### Dependence of the electron affinity of CsCl (rock salt) on the thickness of a film with (001) faces and choice of a working point

For CsCl (rock salt), the thickness of a film with (001) faces is to be found at which the electron affinity comes to 0.896 eV ± 0.002 eV. Each setting is calculated with HSE06@PBE in GPAW. Structural relaxation was not part of these runs. It had been done before, with PBEsol. Within this protocol, a run can be made at each of 3.5, 6.9, 10.4 and 13.8 Å, and at no setting outside this list.

The first run, at 3.5 Å, gives 1.046 eV. The value obtained at the extreme setting used first is too high. This leaves only the settings on one side to be examined, beginning with 6.9 Å, for which the calculation gives 0.896 eV. This value satisfies the tolerance, so the protocol stops at this point.